The question is which of 9 crystals of two elements has a mean nearest-neighbour distance of 1.998 Å, within 0.040 Å. The mean nearest-neighbour distance is calculated with PBE+D3(BJ) in CP2K, one candidate at a time. For all candidates, the mean atomic mass is known beforehand:

```
candidate  structure  mean atomic mass (u)
Ge3Sn            R3m                    84
Sn2C        I4_1/amd                    83
InAs       rock salt                    95
InP         wurtzite                    73
MgO            Pm-3n                    20
SiC         wurtzite                    20
P5Br2           R-3m                    45
GeO2          P3_221                    35
CdI2             R3m                   122
```

Earlier results for crystals of two elements show that those with a higher mean atomic mass mostly have a larger mean nearest-neighbour distance, which helps guide the choice.

A first run on Ge3Sn yields 2.524 Å.

To bring the value down, P5Br2 is next, as its mean atomic mass is lower (45 u). The result is 2.492 Å.

That is too high, so a crystal with a lower mean atomic mass comes next: MgO, whose mean atomic mass is 20 u. It gives 2.000 Å.

It falls within the tolerance, so the crystal has been found.